Out of 13 crystals of space group R-3m, the search looks for one with a Young's modulus of 64 GPa ± 6 GPa. Each candidate is calculated in turn with SevenNet-0 in SevenNet. Each candidate's volume per atom has already been calculated. The values are given in the table below.

```
candidate   volume per atom (Å³)
Co2RhIr                     12.6
MgGeO2                      11.1
MgZnO2                       9.9
TaV2Co6Ni3                  11.4
Cd2SeS                      22.3
AgHF2                       14.5
Zr2SeN                      16.3
Al5Ag2                      16.9
NaCrTe2                     26.6
HfAlC2                      11.1
CrMoN2                       9.3
ScHgF4                      14.7
Mg2ZnCdO4                   10.8
```

In earlier results for crystals of space group R-3m, the Young's modulus was mostly lower when the volume per atom was larger. This tendency is used to select among the candidates.

For Zr2SeN, the first crystal calculated, the Young's modulus is 164 GPa. The value is above the target. Next comes a crystal with a larger volume per atom: Cd2SeS, at 22.3 Å³. Its result is 62 GPa. The search therefore ends with this crystal, having required two runs in total.